Searching crystals of space group P-3m1 for a given volume per atom

The aim is to find, among 13 crystals of space group P-3m1, one with a volume per atom of 28.348 Å³, within 0.700 Å³. Candidates are calculated one by one with PBEsol in GPAW 26.7.0.

The table lists the known mean atomic mass for each candidate.

```
candidate  mean atomic mass (u)
AlIn2N3                      50
KAgF2                        46
Sb4TeSe                     116
LiCd2Ag3                     93
KIrS2                        74
Rb2ZrF6                      42
Mg2GeO4                      26
Zr2TiO6                      36
LaAl2Ge2                     68
GeSn                         96
Cs2ZrF6                      52
TaCrAlC                      68
VMnAs2                       64
```

Earlier results for crystals of space group P-3m1 suggest that a higher mean atomic mass usually comes with a larger volume per atom. The search uses this.

1. The search starts with Rb2ZrF6, which gives 17.112 Å³.
2. Below the target. GeSn has a higher mean atomic mass, 96 u, and gives 28.589 Å³.

This crystal meets the target of 28.348 Å³, and the search ends after two runs.